**Screening crystals that contain titanium by formation energy**

To find which of 11 crystals that contain titanium reaches a formation energy of -2.538 eV/atom within 0.070 eV/atom, calculations with rVV10 in VASP are made candidate by candidate.

Values of the mean nearest-neighbour distance for all candidates are available from earlier calculations and appear below.

\begin{tabular}{lrr}
\hline
candidate & structure & mean nearest-neighbour distance (Å) \\
\hline
PbTiO3 & cubic perovskite & 2.1532 \\
Ti2MoSi4Ge2 & C222 & 2.5711 \\
TiSnSe2S2 & P3m1 & 2.5885 \\
TiNb2SnSe4S4 & C2/m & 2.5690 \\
Ti3WTe8 & P-6m2 & 2.8107 \\
Ti3Cu & Pm-3n & 2.5787 \\
Ti2VSi4Ge2 & C222 & 2.5755 \\
TiGaCl6 & R3 & 2.4179 \\
Ti2CrSe2S4 & P3m1 & 2.4490 \\
TiSnPb2O6 & P4mm & 2.0751 \\
TiCoSi & Pnma & 2.4012 \\
\hline
\end{tabular}

For crystals that contain titanium, earlier results indicate that the formation energy is mostly higher where the mean nearest-neighbour distance is larger. The search uses this as a guide.

Calculated first, TiSnSe2S2 gives -0.781 eV/atom. That is too high, so a crystal with a smaller mean nearest-neighbour distance comes next: PbTiO3, whose mean nearest-neighbour distance is 2.1532 Å. It gives -2.536 eV/atom. The crystal thus meets the target within the tolerance, and the search ended.